Question: which of 11 crystals of two elements has an effective hole mass of 0.20 mₑ, within 0.01 mₑ? The effective hole mass is calculated with LDA in CP2K 2026.2, one candidate at a time.

Values of the minimum direct gap from earlier calculations are given for each candidate in the table below.

```
candidate	minimum direct gap (eV)
PbO (Pbcm)	2.21
Si5Sn3 (P-43m)	0.61
Si13Ge (Cm)	0.71
Si9Sn (I-4)	1.17
CdSe (wurtzite)	0.42
SiGe (P-3m1)	0.81
MgSe (zinc blende)	2.32
PbS (P6_3/mmc)	1.07
CdSe (zinc blende)	0.37
InP (zinc blende)	0.51
SiH (P-3m1)	2.11
```

Trend for crystals of two elements from earlier results: larger minimum direct gap, mostly larger effective hole mass. The search follows this trend.

1. SiH is taken first. Result: 0.28 mₑ.
2. Above target, so the next choice is PbS, with a smaller minimum direct gap of 1.07 eV. It yields 0.20 mₑ.

This meets the target within the tolerance, and the search among the crystals ends here.